**Determination of the biaxial strain in the (001) plane that sets the volume per atom of Cu3Au (Cu3Au type)**

For Cu3Au (Cu3Au type), the biaxial strain in the (001) plane is varied until the volume per atom equals 13.15 Å³ within 0.01 Å³. Each run uses r2SCAN in VASP 6.6.1. The settings at which a run can be performed are -1.6, -0.8, 0, +0.8 and +1.6 %, and no intermediate values are available.

At 0 %, the first calculation yields 13.05 Å³. +1.6 % is chosen next because the value so far is too low and stretching a crystal usually gives it more volume. It gives 13.17 Å³. The target lies between the results at 0 % and +1.6 %, so the next run is at +0.8 %, between them. It gives 13.11 Å³. Between +0.8 % and +1.6 % there is no further setting, and the target of 13.15 Å³ lies between their two results. Neither result is within the tolerance. The best available result is 13.17 Å³ for +1.6 %. A straight line through both results crosses 13.15 Å³ at about +1.33 %.